Can one of 11 crystals that contain silicon reach a minimum direct gap of 6.05 eV? A match within 0.20 eV counts. We test candidates one after another with SCAN, run in GPAW 26.7.0. The atom positions and cell shapes come from an earlier relaxation with PBE. For each candidate, the table shows its known mean atomic mass.

```
candidate           mean atomic mass (u)
SiO2 (fluorite)                       20
SiO2 (rutile)                         20
GeSiC2 (R3m)                          31
HfSi2O6 (C2)                          37
K4Na4SiGe3As8 (C2)                    55
SiGeO4 (P6_3)                         27
HfSiO4 (Cmmm)                         45
Si3Ge (R3m)                           39
Si3Sn (P3m1)                          51
SiO2 (C222_1)                         20
ZrSiO4 (F-43m)                        31
```

A rule of thumb guides the next pick. In earlier results for crystals that contain silicon, those with a higher mean atomic mass mostly have a smaller minimum direct gap.

For HfSi2O6, the first candidate, the minimum direct gap is 5.77 eV. The result is below the target. We turn to a crystal with a lower mean atomic mass: GeSiC2, at 31 u. Its result is 2.32 eV. The rule of thumb fails for GeSiC2. Its result lies further off. Clearly the mean atomic mass is not the only factor, so the search goes on. To bring the value up, we need a lower mean atomic mass. SiO2 (rutile) has 20 u and gives 5.96 eV. That matches the target of 6.05 eV. The search ends here, after three runs.